## Searching among crystals that contain lead for a given maximum atomic spin moment

Which of 15 crystals that contain lead has a maximum atomic spin moment of 4.5 μB, within 0.2 μB? To find out, the maximum atomic spin moment is calculated with PBE+U in VASP 6.6.1 for one candidate at a time. For every candidate the volume per atom is already known from earlier calculations. The table below collects these values.

```
candidate,volume per atom (Å³)
FeAgPbF6 (P-31c),16.61
CoPbAsO5 (C2/m),15.25
Ni2W2Pb4O13 (Imm2),13.85
V3Pb2O9 (Cc),14.44
V2ZnPb2O8 (Cmce),15.81
VPbOF4 (Fdd2),15.14
VPb3O4F (I4/mcm),15.96
EuNi2Sn3Pb (Pnma),22.12
BaEuPbP2 (Cmc2_1),30.84
Gd3Cu8Pb4 (P6_3mc),19.61
Ni7PbO12 (R-3),9.78
NiMoPb2O6 (I4/m),12.84
Cr2Pb4O7 (Cmce),16.16
VMn2Pb2O8 (P2_1/m),15.90
Ni6PbO8 (I4/m),14.08
```

Earlier results for crystals that contain lead show that those with a larger volume per atom mostly have a larger maximum atomic spin moment. This trend guides the choice of candidates.

The search starts with EuNi2Sn3Pb. Its maximum atomic spin moment is 6.7 μB.

Being too high, the value points to a smaller volume per atom. Accordingly, FeAgPbF6 (16.61 Å³) is calculated next, giving 4.4 μB.

That matches the target of 4.5 μB within the tolerance, so this is the crystal that was looked for.